Among 12 crystals that contain magnesium, the one with a formation energy of -2.312 eV/atom, within 0.100 eV/atom, is sought. Candidates are calculated one after another with PBE, using VASP 6.6.1. The table below lists the mean nearest-neighbour distance of each candidate as obtained in earlier calculations.

```json
[
  {"candidate": "MgO (P6_3/mmc)", "mean nearest-neighbour distance (Å)": 2.03},
  {"candidate": "LiMgAlF6 (P-31c)", "mean nearest-neighbour distance (Å)": 1.88},
  {"candidate": "MgZn3Ge2Sn2N8 (P1)", "mean nearest-neighbour distance (Å)": 1.97},
  {"candidate": "Mg3Sn2PbSe6 (C2/m)", "mean nearest-neighbour distance (Å)": 2.85},
  {"candidate": "Mg2GeO4 (P-3m1)", "mean nearest-neighbour distance (Å)": 1.87},
  {"candidate": "MgCdSeS (Pmm2)", "mean nearest-neighbour distance (Å)": 2.53},
  {"candidate": "BaMgCd2O4 (P4/mmm)", "mean nearest-neighbour distance (Å)": 2.32},
  {"candidate": "YMg4NbO8 (I-4)", "mean nearest-neighbour distance (Å)": 1.91},
  {"candidate": "MgZnO2 (Cmmm)", "mean nearest-neighbour distance (Å)": 1.97},
  {"candidate": "MgSi2GeAs4 (I-4)", "mean nearest-neighbour distance (Å)": 2.46},
  {"candidate": "LiMg3Ag4 (Im-3m)", "mean nearest-neighbour distance (Å)": 2.86},
  {"candidate": "SrMg2Sb2 (P-3m1)", "mean nearest-neighbour distance (Å)": 2.99}
]
```

Earlier results for crystals that contain magnesium show that a larger mean nearest-neighbour distance mostly goes with a higher formation energy. This tendency guided the choice of candidates.

1. The first calculation, for BaMgCd2O4, yields a formation energy of -1.383 eV/atom.
2. To lower the result, a candidate with a smaller mean nearest-neighbour distance is selected: MgZn3Ge2Sn2N8 (1.97 Å), giving -0.151 eV/atom.
3. Contrary to the rule of thumb, MgZn3Ge2Sn2N8 gives a value further from the target. The mean nearest-neighbour distance is therefore not the sole factor, and the search goes on. Since the result is too high, Mg2GeO4 is chosen next for its smaller mean nearest-neighbour distance of 1.87 Å. Its calculated value is -2.296 eV/atom.

As the result lies within the tolerance, the search ended with this crystal.